Among 11 crystals of three elements, the search is for one with an effective hole mass of 1.372 mₑ within 0.050 mₑ, using LDA calculations in PySCF 2.15.1, one candidate at a time. Structures used here come from an earlier relaxation with rev-vdW-DF2.

The table below lists the band gap for each candidate, taken from earlier calculations.

```
candidate  structure  band gap (eV)
SnPbBr4         P2/m            1.9
Ge2SeS        P2_1/m            0.8
CaSnCl4       P4/nmm            2.7
Sc4GeTe7       P-3m1            0.4
MgSnS2          P4mm            0.5
Ge2TeS           R3m            0.5
WTeS              Cm            0.8
PtSn3Se8        C2/m            0.3
LiPO2           P4mm            0.4
Ge3Sn5O8          Cm            1.3
W3Te5S            Cm            0.8
```

Earlier results for crystals of three elements show that those with a larger band gap mostly have a larger effective hole mass, and this guides the choice. The search opens with PtSn3Se8, which gives 0.225 mₑ. Too low. Next comes SnPbBr4, whose band gap is larger, at 1.9 eV, and its result is 0.885 mₑ. The value lies below the target, so the search turns to a larger band gap and takes CaSnCl4, at 2.7 eV. This gives 1.436 mₑ. Based on the results so far and the selection rule, the crystal sought should have a band gap between 1.9 eV and 2.7 eV. None of the candidates not yet tried lies there, so the search closes after three runs without a match. The closest computed value belonged to CaSnCl4: 1.436 mₑ.